Biaxial strain in the (100) plane as a control on the in-plane stress of SnO (P4/nmm)

We search for the biaxial strain in the (100) plane that brings the in-plane stress of SnO (P4/nmm) to -0.749 GPa, with a tolerance of 0.060 GPa. Each run uses LDA in CP2K. The choice of settings is limited to -1.6, -0.8, +0.8 and +1.6 %.

A first run at +0.8 % returns 0.325 GPa. So far the result is too high. We know that more stretching needs more tensile stress. This points to -0.8 % as the next setting, which gives -0.367 GPa. A straight line through the last two points hits the target at about -1.68 %. At -1.6 %, the closest available, we obtain -0.725 GPa. The deviation from the target of -0.749 GPa is within the tolerance, so no further runs are needed.